The target is a net spin moment per atom of 1.037 μB, with a tolerance of 0.040 μB. We compute candidates from 8 films with (11-20) faces that contain platinum one after the other, using PBEsol in GPAW 26.7.0.

For each candidate, the density of states near the Fermi level is known from earlier calculations. The table lists these values.

```
candidate	crystal structure	film	DOS within 0.2 eV of the Fermi level (states/eV per atom)
Ni3Cu2Pt(11-20)	–	7 Å, Pt at the surface	1.29
FePt(11-20)	R-3m	9.4 Å	0.90
FeNiPt(11-20)	P3m1	4.0 Å	1.13
NiPt(11-20)	R-3m	8.0 Å	1.66
CrPtTe2(11-20)	P-3m1	8.4 Å	0.71
CoCuPt(11-20)	P3m1	4.0 Å	1.27
FeCoPt(11-20)	P3m1	6.6 Å	1.08
CoPt(11-20)	R-3m	9.3 Å	1.23
```

Among films with (11-20) faces that contain platinum, a higher density of states near the Fermi level has mostly gone together with a smaller net spin moment per atom in earlier results, and the search makes use of this.

We begin with CoCuPt(11-20) and find 0.769 μB.

To raise the result, we pick FeNiPt(11-20), whose density of states near the Fermi level is lower at 1.13 states/eV per atom. The calculation gives 1.366 μB.

Drawing a straight line through the last two results, we expect the target at a density of states near the Fermi level of about 1.21 states/eV per atom. The nearest candidate left is CoPt(11-20) (1.23 states/eV per atom), which yields 1.126 μB.

After three runs, we stop the search. Judging from the results and the rule that guides the search, the wanted crystal has a density of states near the Fermi level between 1.23 states/eV per atom and 1.27 states/eV per atom. No remaining candidate has a density of states near the Fermi level in this interval. Of the computed crystals, CoPt(11-20) comes closest, with 1.126 μB.